One candidate at a time, the density of states near the Fermi level of 8 films that contain tantalum is calculated with PBEsol in the unnamed plane-wave code until one comes to 0.60 states/eV per atom, within 0.02 states/eV per atom.

Candidates and their mean nearest-neighbour distance, from prior calculations:

```
candidate,crystal structure,film,mean nearest-neighbour distance (Å)
TaAsP(010),C2/m,6.7 Å,2.421
Zr2TaGe2(100),P4/mbm,10.4 Å,2.661
Ta10Ga2B3P5(11-20),–,"8 Å, Ga at the surface",2.313
TaPd8(100),I4/mmm,16.5 Å,2.692
TiTa2Nb2N5(100),C2/m,6.9 Å,2.064
Ta5CoMo4(110),P4/mmm,9.0 Å,2.644
Hf4Ta6C5(11-20),–,"8 Å, Hf at the surface",2.137
ZrTaCu(100),I4mm,7.2 Å,2.707
```

In earlier results for films that contain tantalum, the density of states near the Fermi level is mostly higher when the mean nearest-neighbour distance is larger. This is used to choose the next candidate. Run 1 is Zr2TaGe2(100). Its density of states near the Fermi level is 0.84 states/eV per atom. Since the value is above the target, a candidate with a smaller mean nearest-neighbour distance follows: TaAsP(010), at 2.421 Å. Result: 0.38 states/eV per atom. Too low. The next choice is Ta5CoMo4(110), whose mean nearest-neighbour distance is larger at 2.644 Å. It yields 0.84 states/eV per atom. After three runs, no match was found. The results so far and the rule that guided the search place the wanted mean nearest-neighbour distance between 2.421 Å and 2.644 Å, and no untried candidate falls in that range. The closest result was that of TaAsP(010), at 0.38 states/eV per atom.